## Finding the biaxial strain in the (001) plane that gives Si4Ge3C (P-43m) a chosen density

We want the biaxial strain in the (001) plane that brings the density of Si4Ge3C (P-43m) to 3.83 g/cm³, to within 0.01 g/cm³. Calculations with r2SCAN+rVV10 in the unnamed plane-wave code are used to find it. In this workflow the setting can take the values -3, -1.5, 0, +1.5 and +3 % and nothing in between.

The search begins with a run at 0 %, which gives 3.97 g/cm³. The current value is too high. Since stretching a crystal usually lowers its density, the next setting has to lie on the side that corrects this, which is +3 %. It gives 3.83 g/cm³. That is close enough: 3.83 g/cm³ at +3 %. The search is finished after two runs.